# Protocol: selecting one of the crystals of two elements by its volume per atom

I want to find, among 15 crystals of two elements, one with a volume per atom of 26.03 Å³, within 0.60 Å³. I compute the candidates one after another with rSCAN in VASP 6.6.1. Known beforehand is the mean atomic mass of each candidate, as listed here:

```
candidate    structure  mean atomic mass (u)
InBi       zinc blende                161.90
AuSn            P4/mmm                157.84
NbN          NiAs type                 53.46
Si7Sn             Pmm2                 39.41
GaBi         rock salt                139.35
Zr3O              R-3c                 72.42
RbO               Immm                 50.73
ZrB12            Fm-3m                 17.00
SiO2               R32                 20.03
TaNb         CsCl type                136.93
SnO          rock salt                 67.35
ScN        zinc blende                 29.48
NiGe2         fluorite                 67.98
V3Mo             Fm-3m                 62.19
ZnS        zinc blende                 48.72
```

Among crystals of two elements, a higher mean atomic mass has mostly gone with a larger volume per atom in earlier results. I let this guide my choice.

The first candidate is TaNb, which gives 18.13 Å³. The value is below the target. I move to InBi, whose mean atomic mass is higher (161.90 u), and obtain 38.75 Å³. Linear estimate from the last two results: the target at a mean atomic mass near 146.50 u. The closest remaining candidate is GaBi, with 139.35 u, and it yields 26.35 Å³. That matches the target of 26.03 Å³ within the tolerance, and I stop after three runs.